Calculations with SevenNet-0 in SevenNet are used to determine the pressure at which the lattice parameter a of MnFeNi6 (P4/mmm) equals 3.526 Å, within 0.003 Å. Only a limited set of settings is available for the calculations, namely 0, 2.5, 5 and 10 GPa.

The search is begun at 0 GPa, where 3.548 Å is found. It is known that pressure usually shortens the lattice parameters. With the current value too high, the setting is therefore moved to 5 GPa, and 3.516 Å is obtained.

The linear estimate from the last two runs is about 3.4 GPa. Since 2.5 GPa is the nearest available setting, it is chosen, and it gives 3.532 Å. The target 3.526 Å lies between the results for the neighbouring settings 2.5 GPa and 5 GPa, but neither result falls within the tolerance. The closest is obtained with 2.5 GPa, namely 3.532 Å. A straight line between the two results reaches the target at about 3.4 GPa.